Determination of the pressure that yields a prescribed lattice parameter b in ZrTi3O8 (C2/m)

The aim is a lattice parameter b of 5.9679 Å for ZrTi3O8 (C2/m), with a tolerance of 0.0070 Å. The required pressure is located by a series of LDA calculations in VASP 6.6.1. The settings considered here are restricted to 0, 3, 6 and 12 GPa.

An initial run is made at 0 GPa and results in 6.0178 Å.

It is known that pressure usually shortens the lattice parameters. With the current value too high, the calculation was therefore repeated at 6 GPa, which yielded 5.9896 Å.

A linear estimate from the last two runs places the target near 10.6 GPa. The closest setting available is 12 GPa, and it yields 5.9548 Å.

Between the neighbouring settings 6 GPa and 12 GPa, the computed values pass the target of 5.9679 Å, but neither is within the tolerance. The smallest deviation is found for 12 GPa, at 5.9548 Å. Interpolating linearly between the two gives an estimate of about 9.7 GPa for the target.